**Finding the strain along [0001] under uniaxial stress that gives TaNb2C3 (R32) a chosen minimum optical phonon frequency**

At which strain along [0001] under uniaxial stress does the minimum optical phonon frequency of TaNb2C3 (R32) reach 128.3 cm⁻¹, within 2.0 cm⁻¹? Calculations with PET-MAD-S 1.6 in UPET answer this. For this question the available settings are -1.5, 0, +1.5 and +3 %, and the answer must be drawn from among them.

A first calculation at -1.5 % yields 166.8 cm⁻¹. A value that is too high at the very edge of the range leaves only one side to search. Of the settings on that side, 0 % comes next. It gives 153.5 cm⁻¹. By a linear estimate from the two latest runs the target lies at about +2.8 %, so the next run is made at +3 %, the nearest setting available. It gives 127.7 cm⁻¹. With this result inside the tolerance, the search is complete. It took three runs.